The task is to find the biaxial strain in the (001) plane giving Al3Ga2As5 (I-4m2) a mean nearest-neighbour distance of 2.4941 Å, to within 0.0010 Å. Runs are done with PBE in VASP 6.6.1. Runs are possible only at -1.6, -0.8, 0, +0.8 and +1.6 %.

At 0 %, the first run gives 2.4827 Å.

So far the result is too low, and stretching a crystal usually moves its atoms apart. The search therefore moves to +0.8 %, giving 2.4897 Å.

A straight line through the last two results meets the target at about +1.30 %, so we run at the nearest available setting, +1.6 %, and get 2.4969 Å.

No setting meets the target. +0.8 % and +1.6 % are neighbours and bracket 2.4941 Å, yet both miss the tolerance. Closest: +1.6 %, at 2.4969 Å. Linear interpolation places the target near +1.29 %.